To find the pressure that brings the density of Li2Cd2AsN (R3m) to 6.3 g/cm³ (tolerance 0.1 g/cm³), we ran a series of PET-OMat-S calculations in UPET. Within this study, runs can be made at 0, 5, 10 and 15 GPa and at no other setting.

At 0 GPa, the initial calculation yields 5.3 g/cm³.

At this stage the result was too low. It is known that pressure raises the density, so 5 GPa was chosen next, giving 5.7 g/cm³.

Because the previous step did not go far enough, the next run was at 10 GPa. It gives 6.1 g/cm³.

Continuing beyond the previous setting to 15 GPa gives 6.3 g/cm³.

The result agrees with the target of 6.3 g/cm³ within the tolerance, so the search stopped here.